Calculations with PBEsol in ABINIT were used to find the biaxial strain in the (0001) plane at which Sc2GaInO6 (P-3m1) has an in-plane stress of 7.2 GPa, within 0.8 GPa. Runs can be performed at -2, -1, +1 and +2 %, and at no other setting.

The starting point was -2 %, which gave -9.0 GPa. So far the result is too low. It is known that more stretching needs more tensile stress. The search therefore moves to -1 %. There the value is -4.3 GPa.

The last two runs define a straight line that meets the target at roughly +1.4 %. The nearest setting we could use was +1 %, and it gave 3.8 GPa. Drawing a straight line through the last two results gives about +1.8 % for the target. The closest setting available, +2 %, gave 7.3 GPa. This lies within the tolerance of the target value. No further runs are needed.